The question for Al5CuAg4 (P-6m2) is at which strain along [0001] under uniaxial stress its mean nearest-neighbour distance reaches 2.702 Å, within 0.002 Å. I am answering it with PET-MAD-S 1.6 calculations in UPET. For this question I am limited to the settings -2.25, -1.5, -0.75 and 0 %, and I cannot place runs between them.

At 0 % I get 2.732 Å.

The value so far was too high. Since stretching a crystal usually moves its atoms apart, I moved to -1.5 %, on the side this points to, and obtained 2.711 Å.

The linear estimate from the last two runs is about -2.14 %. At -2.25 %, the nearest setting I can use, the result is 2.701 Å.

With that, the target of 2.702 Å is met within the tolerance, after three runs in total.